# Biaxial strain in the (0001) plane and the effective electron mass of SiC (P6_3mc)

Calculations with GLLB-SC in GPAW are used to locate the biaxial strain in the (0001) plane at which the effective electron mass of SiC (P6_3mc) equals 0.418 mₑ to within 0.004 mₑ. Before the property calculations, each structure was relaxed with PBEsol. Runs are available only at 0, +1.5, +3 and +4.5 %.

We begin at +1.5 % and obtain 0.469 mₑ. The result is above the target. To learn the direction, a run at 0 % follows, which gives 0.607 mₑ. Reversing direction, the run at +3 % gives 0.427 mₑ. Moving on in the same direction to +4.5 % gives 0.418 mₑ. The search is complete after four runs, since this value is within the tolerance.